Finding the share of Zr replaced by Ru that gives ZrO2 (P2_1/c) a chosen lattice parameter a

At which share of Zr replaced by Ru does the lattice parameter a of ZrO2 (P2_1/c) reach 5.146 Å, within 0.001 Å? Calculations with r2SCAN in the unnamed plane-wave code answer this. A run can be set up at 0, 6.25, 12.5 and 25 %, but not at any other setting.

Starting at 12.5 %, the calculation gives 5.139 Å. That is too low. One run does not show which way to go, so a second run is made at 25 %. It gives 5.129 Å. A straight line through the last two points crosses the target at about 3.8 %. Of the available settings, 6.25 % is nearest. It gives 5.146 Å. That meets the target within the tolerance, so the search finishes with three runs.